The question is which of 12 crystals of three elements has a band gap of 5.5 eV, within 0.1 eV. We calculate the band gap with r2SCAN+D3(BJ) in the unnamed code, one candidate at a time. For each candidate, the mean nearest-neighbour distance is known from previous calculations, as listed below.

| candidate | structure | mean nearest-neighbour distance (Å) |
|---|---|---|
| LiTaO3 | cubic perovskite | 2.12 |
| BaSrO4 | Cmmm | 1.86 |
| Nb3MoS8 | Imm2 | 2.44 |
| WSeS | C2/m | 2.44 |
| ZrSnTe4 | P-3m1 | 2.92 |
| KClO3 | R3m | 1.77 |
| CuSnO2 | P4mm | 2.00 |
| GaAlN2 | P3m1 | 1.90 |
| MgZn2N2 | P-3m1 | 2.07 |
| Mo2Te3Se | P3m1 | 2.66 |
| MoSiSn | P3_212 | 2.72 |
| HfPtSe4 | P2/m | 2.57 |

A useful guide comes from earlier results for crystals of three elements: where the mean nearest-neighbour distance is larger, the band gap is mostly smaller. We started with WSeS, which gives 1.1 eV. Since the value is too low, we picked KClO3, which has a smaller mean nearest-neighbour distance of 1.77 Å. The result is 5.4 eV. This is within the tolerance, so this crystal is the one sought.